The search described here concerns the biaxial strain in the (001) plane at which the band gap of CsPbI3 (P4/mbm) attains 0.855 eV, allowing a deviation of 0.020 eV. It relies on calculations with PBEsol, run in GPAW 26.7.0. For this purpose, computations are limited to the values -4.5, -3, -1.5 and 0 %.

At 0 %, the first run produces a value of 1.274 eV. The search began at the edge of the range of settings, where the computed value proved too high. All remaining candidates lie on a single side, and among them −1.5 % is examined next, with a result of 1.160 eV. The last two runs, joined by a straight line, indicate the target at roughly −5.5 %. The closest setting that can be used is −4.5 %, where the result is 0.860 eV. The target is thereby reached within the tolerance, and the search closes after three runs.